The target is a mean nearest-neighbour distance of 2.1247 Å for La2RuBiO6 (R3), within 0.0020 Å. To find the pressure that gives it, runs with PBE in VASP were made. Runs are restricted to 2.5, 5, 7.5 and 10 GPa, and no intermediate settings can be computed.

The search begins at 5 GPa, which gives 2.1445 Å. So far the value is too high. Since pressure usually brings the atoms closer together, the next setting lies on the side that corrects this, and 10 GPa gives 2.1254 Å. This meets the target: at 10 GPa, the value is 2.1254 Å, after two runs in total.